The task is to find the biaxial strain in the (001) plane at which TiZnPd2 (P4/mmm) has a density of 9.202 g/cm³, to within 0.020 g/cm³. The calculations use PBEsol in Quantum ESPRESSO. Our choice is restricted to 0, +1, +2 and +3 %, because these are the only settings at which a run can be done.

The starting run at 0 % comes out at 9.305 g/cm³.

At this point the value is too high. Recall that stretching a crystal usually lowers its density. Following this, we move to +1 %, which gives 9.201 g/cm³. That is within the tolerance, and the search ends here.